Among 8 films that contain bismuth, which one has a work function of 4.143 eV, within 0.020 eV? To answer this, we calculate the work function with PBE in VASP 6.6.1, one candidate after another.

Earlier calculations give the mean nearest-neighbour distance for every candidate. The following table lists them.

\begin{tabular}{lrrr}
\hline
candidate & crystal structure & film & mean nearest-neighbour distance (Å) \\
\hline
SnPbBi2(001) & – & 13 Å, Sn at the surface & 3.090 \\
AgBiS2(11-20) & R-3m & 6.1 Å & 2.687 \\
InBi(100) & P4/nmm & 12.4 Å & 3.225 \\
AgBiAsI(11-20) & P3m1 & 6.4 Å & 2.749 \\
CdPbBi2(001) & – & 13 Å, Cd at the surface & 3.121 \\
InAu2BiSb2(11-20) & R3m & 7.0 Å & 2.767 \\
PdBi(11-20) & NiAs type & 13.0 Å & 2.818 \\
Au2Pd2Sn3Bi(10-10) & – & 15 Å, Bi at the surface & 2.761 \\
\hline
\end{tabular}

For films that contain bismuth, earlier results indicate that the mean nearest-neighbour distance and the work function tend to move in opposite directions. This informs which candidate to try. We begin with SnPbBi2(001). The result is 4.288 eV. Too high. We move to a larger mean nearest-neighbour distance and select InBi(100), with 3.225 Å. There the value is 4.004 eV. On a linear estimate, the target corresponds to a mean nearest-neighbour distance of about 3.159 Å. The nearest remaining candidate is CdPbBi2(001), with a mean nearest-neighbour distance of 3.121 Å. It yields 4.162 eV. The search is complete after three runs. This is the crystal sought.